Target: a density of 5.722 g/cm³ for ZnSe (P6_222), within 0.020 g/cm³. Setting varied: share of Zn replaced by Cd. Method: Stillinger-Weber in LAMMPS 22 Jul 2025. The data set covers 0, 33.3, 66.7, 83.3 and 100 % and no other settings.

At 83.3 %, the first run gives 5.901 g/cm³.

Too high. A single run gives no direction, so we try 33.3 %. The result is 5.716 g/cm³.

That is within the tolerance. In total the search took two runs.

For exactly 5.722 g/cm³, interpolation between the runs gives about 34.9 %.